## Locating a crystal with a specified minimum direct gap among crystals of space group C2/m

This workflow searches 12 crystals of space group C2/m for a minimum direct gap of 1.493 eV, accepting results within 0.100 eV. Each candidate is calculated in turn with optB86b-vdW in VASP. All structures were first relaxed with PBE+D3(BJ) and then used unchanged in the calculations. The candidates, with their known values of mean atomic mass, are as follows.

| candidate | mean atomic mass (u) |
|---|---|
| ZnCd2Cl6 | 56 |
| ZrHfSe2S2 | 82 |
| MoSeS | 69 |
| MgCdCl4 | 46 |
| ZrHfS4 | 66 |
| ZnCdCl4 | 53 |
| Hf2TiS6 | 66 |
| WMoS4 | 68 |
| Zr2HfS6 | 61 |
| WSeS | 98 |
| BiSbTeSe2 | 123 |
| ZrSeS | 67 |

For crystals of space group C2/m, earlier calculations indicate that a smaller minimum direct gap mostly accompanies a higher mean atomic mass. The candidates are ranked accordingly.

1. We begin with BiSbTeSe2, which gives 0.243 eV.
2. The result lies below the target. We therefore move to a lower mean atomic mass and try WSeS (98 u), which gives 1.395 eV.

With this result inside the tolerance, the crystal sought has been found.